### Finding the share of Mg replaced by Be that gives MgC2 (rutile) a target lattice parameter a

For MgC2 (rutile), we search for the share of Mg replaced by Be that gives a lattice parameter a of 3.7047 Å within 0.0300 Å, using rVV10 in VASP. A run is possible at 0, 25, 50, 75 and 100 %, and at no setting in between or beyond.

The search begins at 0 %, which gives 3.9382 Å.
A value that is too high at the outermost setting leaves only one direction open. The search therefore tries 25 % next and obtains 3.8220 Å.
A straight line through the last two runs reaches the target at about 50 %. The nearest available setting is 50 %, which gives 3.6859 Å.
That matches the target of 3.7047 Å within the tolerance, and the search ends after three runs.

Here, in chronological order, are all the runs covered above.

| share replaced (%) | a (Å) |
|---|---|
| 0 | 3.9382 |
| 25 | 3.8220 |
| 50 | 3.6859 |